# Determination of the strain along [1-100] under uniaxial stress at which SiC (P6_3mc) attains a target mean nearest-neighbour distance

The aim was to find the strain along [1-100] under uniaxial stress for which the mean nearest-neighbour distance of SiC (P6_3mc) equals 1.8837 Å to within 0.0006 Å. To this end, PET-MAD-S 1.6+D3(BJ) calculations were run with UPET. Runs are available at -1.6, -0.8, 0, +0.8 and +1.6 % only.

Initially, 0 % was used, and 1.8797 Å was obtained. A value that is too low has been obtained up to this point. Since stretching a crystal usually moves its atoms apart, the setting +0.8 % is selected next, and the result is 1.8821 Å. The last two results, joined by a straight line, place the target at about +1.33 %. At +1.6 %, the nearest setting available, 1.8836 Å was obtained. This lies within the tolerance, and the search is ended.